In this section, 11 crystals that contain copper were searched for one with a band gap of 1.203 eV to within 0.070 eV. The runs were made one after another with GFN1-xTB in tblite. The table below lists the mean atomic mass of the candidates, which was known before the search began.

| candidate | structure | mean atomic mass (u) |
|---|---|---|
| CuAg3Cl4 | R-3m | 66.1 |
| Cu5AgI6 | Pm | 98.9 |
| CuAg3Br2Cl2 | R-3m | 77.2 |
| CuCl | zinc blende | 49.5 |
| CuCl | CsCl type | 49.5 |
| CuAgHgI4 | P222 | 125.7 |
| Cu2ICl | Pmc2_1 | 72.4 |
| CuAg3I4 | R-3m | 111.8 |
| CuAg3Br4 | R-3m | 88.3 |
| Zr2CuSe4 | spinel | 80.3 |
| Cu2HgI4 | P-42m | 119.3 |

The selection was guided by earlier results for crystals that contain copper, in which the band gap was mostly larger where the mean atomic mass was higher.

1. The search began with CuAg3Cl4, which gave 0.787 eV.
2. Too low a value led to CuAg3Br2Cl2, whose mean atomic mass of 77.2 u was higher. The calculation gave 1.216 eV.

This crystal was therefore the one sought, and the search ended after two runs.